The question addressed is at which strain along [0001] under uniaxial stress the density of CdSe (wurtzite) reaches 5.33 g/cm³, within 0.01 g/cm³. This is answered by optB88-vdW calculations in SIESTA 5.4.2. The choice of setting is confined to -3, -1.5, 0, +1.5 and +3 %, as runs cannot be performed anywhere else.

A first run was made at 0 %, giving 5.36 g/cm³.
It is known that stretching a crystal usually lowers its density. As the current value is too high, +1.5 % is chosen for the next run, and a value of 5.33 g/cm³ is obtained.
The tolerance is met, so the search is ended here.